## Screening crystals that contain bismuth for a prescribed minimum direct gap

Calculations with PBE in VASP are used to search 14 crystals that contain bismuth for one with a minimum direct gap of 1.540 eV, within 0.080 eV. Only one candidate is calculated at a time. Earlier calculations give the volume per atom of the candidates, which is tabulated below.

| candidate | volume per atom (Å³) |
|---|---|
| ScBiO3 (P3m1) | 13.79 |
| LaSc2BiO6 (P-3m1) | 15.14 |
| KYTaBiO6 (P4mm) | 17.41 |
| TaPb2BiO6 (I4/m) | 15.40 |
| CsNb2BiO7 (P4/mmm) | 16.05 |
| NaZr2BiO6 (Fm-3m) | 14.23 |
| LaGaBi2O6 (R3) | 15.30 |
| Sn2Bi2O7 (Fd-3m) | 14.12 |
| YbMg2BiSb (P3m1) | 29.34 |
| Bi2SiO5 (Cmc2_1) | 14.55 |
| AlBiO4 (P3_221) | 16.70 |
| Bi4AsTe4I (C2/m) | 35.82 |
| LaAl2BiO6 (P-3m1) | 13.50 |
| ScGa2BiO6 (R3) | 11.84 |

The selection is guided by earlier results for crystals that contain bismuth, in which a larger volume per atom mostly accompanies a smaller minimum direct gap. For Sn2Bi2O7, taken first, the minimum direct gap comes out as 2.916 eV. A value above the target calls for a crystal with a larger volume per atom. The choice falls on YbMg2BiSb (29.34 Å³), which yields 0.870 eV. A value below the target calls for a crystal with a smaller volume per atom. The choice falls on KYTaBiO6 (17.41 Å³), which yields 2.235 eV. On the basis of the results obtained and the rule used to guide the search, the required crystal is expected to have a volume per atom between 17.41 Å³ and 29.34 Å³. None of the candidates not yet calculated falls within this interval. The closest value found is that of YbMg2BiSb, 0.870 eV, and the search is therefore ended after three runs.